Finding the share of Ga replaced by Al that gives Ga2SbAs (R3m) a chosen density

The share of Ga replaced by Al is varied until the density of Ga2SbAs (R3m) comes to 5.381 g/cm³, within 0.040 g/cm³. The runs use PBEsol in VASP. Only 0, 12.5, 62.5, 75 and 100 % are possible as settings for the runs.

The search starts at 62.5 %. The result is 4.524 g/cm³. This is below the target, and one run cannot tell which way to move. A second run at 75 % gives 4.352 g/cm³. By a linear estimate from the last two runs, the target lies at about 0 %. The next run uses the nearest setting, 0 %, and gives 5.450 g/cm³. Between 0 % and 62.5 % the value passes the target. A run at 12.5 % in that range gives 5.269 g/cm³. Both 0 % and 12.5 % fall outside the tolerance, although the target of 5.381 g/cm³ lies between their results. They are neighbours, so no setting remains between them. The nearest result is that of 0 %, 5.450 g/cm³. A straight line through the two results meets the target near 5 %.